Target: a mean nearest-neighbour distance of 1.8795 Å for SiGe3O8 (R-3), within 0.0020 Å, set by biaxial strain in the (0001) plane. Runs use PBEsol in VASP 6.6.1. Settings other than -1.2, 0, +1.2 and +2.4 % are not available.

Starting at -1.2 % gives 1.8308 Å.

With the value too low and given that stretching a crystal usually moves its atoms apart, the next run uses +1.2 %. It gives 1.8651 Å.

By a straight line through the last two results, the target lies at about +2.2 %. Run at the nearest setting, +2.4 %: 1.8794 Å.

This meets the target within the tolerance, and no further runs are needed.